For InSb (zinc blende), the pressure is sought at which the bulk modulus comes to 52.9 GPa (within 2.0 GPa). Calculations with PBEsol in VASP were used for this. Runs can only be performed at the following settings: 0, 2, 4, 6 and 8 GPa.

Starting at 6 GPa, the result is 70.2 GPa.
Because the value lies above the target and the direction is unknown after one run, a run at 4 GPa followed. It gives 61.5 GPa.
From a straight line through the two most recent results, the target should be met near 2.0 GPa. The run was made at 2 GPa, the nearest possible setting, giving 51.9 GPa.
That lies within the tolerance, and no further runs were needed.